**Crystals of the NiAs type: locating a target minimum optical phonon frequency**

The target is a minimum optical phonon frequency of 159.0 cm⁻¹, within 3.0 cm⁻¹, among 9 crystals of the NiAs type. Each candidate is calculated in turn with HISS, using the unnamed code.

Known values of the mean nearest-neighbour distance from earlier calculations are collected for all candidates here.

| candidate | mean nearest-neighbour distance (Å) |
|---|---|
| TiSn | 2.7985 |
| TiGe | 2.6040 |
| NbTe | 2.7845 |
| AuSn | 2.8301 |
| TiSi | 2.6385 |
| NbN | 2.1910 |
| NbSe | 2.6169 |
| NbS | 2.5018 |
| TiS | 2.4503 |

Earlier results for crystals of the NiAs type show that those with a larger mean nearest-neighbour distance mostly have a lower minimum optical phonon frequency. This guides the choice among the candidates.

A first calculation, for NbTe, yields 120.5 cm⁻¹.

Since the result falls short of the target, NbSe follows, its mean nearest-neighbour distance being smaller at 2.6169 Å. The result is 142.6 cm⁻¹.

On a straight line through the previous two results, the target falls at a mean nearest-neighbour distance of about 2.4925 Å. Next is NbS (2.5018 Å), giving 160.5 cm⁻¹.

That value meets the target of 159.0 cm⁻¹, so this crystal is the one looked for.